At what pressure does the band gap of WSe2 (P6_3/mmc) reach 0.55 eV, within 0.02 eV? Calculations with PBEsol in the unnamed code answer this. Calculations can be done for -2, -1, 0, 0.3, 0.7, 1.5, 3, 5, 7.5 and 10 GPa and for no other setting.

A first calculation at 0.3 GPa gives 0.66 eV. The value is too high, and one point gives no direction. A second run at 0.7 GPa gives 0.64 eV. By a linear estimate, the target lies at about 2.50 GPa. The closest available setting is 3 GPa, and it gives 0.54 eV. Close enough to the target of 0.55 eV. The search ends after three runs.